Search among 14 crystals of space group C2/m for one with a minimum direct gap of 2.1 eV, with a tolerance of 0.2 eV. The minimum direct gap of each candidate is calculated in turn, with PBEsol in GPAW.

From earlier runs, the formation energy of each candidate is as follows.

| candidate | formation energy (eV/atom) |
|---|---|
| InPOF5 | -2.3210 |
| Zr2HfSiO8 | -3.1984 |
| Y2Si2O7 | -3.2749 |
| AlGaSe3 | -0.6454 |
| Ba2LaSbO6 | -2.6818 |
| Sr2MgB2O6 | -2.8731 |
| YS2 | -1.8306 |
| Zr2TiGeO8 | -2.8849 |
| Zr3GeO8 | -2.9971 |
| AlIn3Cu4O8 | -1.3458 |
| TaAlO4 | -2.9623 |
| Ba2SiGeF12 | -3.3199 |
| Ge3Te2Se | -0.1373 |
| Zn2GePb2O8 | -1.1657 |

Within crystals of space group C2/m, earlier results mostly pair a higher formation energy with a smaller minimum direct gap. The selection follows this.

First candidate: Ge3Te2Se, with a minimum direct gap of 0.1 eV. With the value too low, Zn2GePb2O8 comes next for its lower formation energy of -1.1657 eV/atom, and it gives 0.5 eV. Too low. Next is YS2, which has a lower formation energy (-1.8306 eV/atom), giving 2.0 eV. Close enough to 2.1 eV. This crystal is the one, found after three runs.